For KLiTa2O6 (R3), the biaxial strain in the (0001) plane giving a density of 6.763 g/cm³, within 0.020 g/cm³, was sought. The runs used PBE in VASP 6.6.1. Runs were available for -2.4, -1.2, 0, +1.2 and +2.4 %, and only for these.

Starting at +1.2 %, the calculation returned 6.385 g/cm³.
The result up to this point was too low, and stretching a crystal usually lowers its density. The search accordingly moved to 0 %, where the value was 6.481 g/cm³.
Taking a straight line through the previous two runs, the target lay at about -3.5 %. -2.4 % was the nearest setting available and gave 6.760 g/cm³.
This lay close enough to 6.763 g/cm³, and the search was ended after three runs.